The aim was to find the pressure at which the entropy at 298 K of SrO (rock salt) reached 24.1 J/(K·mol of atoms), within 0.2 J/(K·mol of atoms). Each run was a PBEsol calculation in VASP 6.6.1. The settings open to the runs were limited to 0, 3, 6, 9 and 12 GPa.

The search began at 0 GPa, which gave 27.4 J/(K·mol of atoms). The value from the first run, made at the edge of the available settings, was too high. This left settings on one side only. 3 GPa came next and gave 26.4 J/(K·mol of atoms).

The straight line through the two latest points met the target at about 9.9 GPa. At 9 GPa, the nearest available setting, the result was 24.8 J/(K·mol of atoms). A straight line through the last two runs reached the target at about 11.6 GPa. The nearest available setting was 12 GPa, which gave 24.2 J/(K·mol of atoms). That value was close enough to 24.1 J/(K·mol of atoms), and the search stopped there, having taken four runs.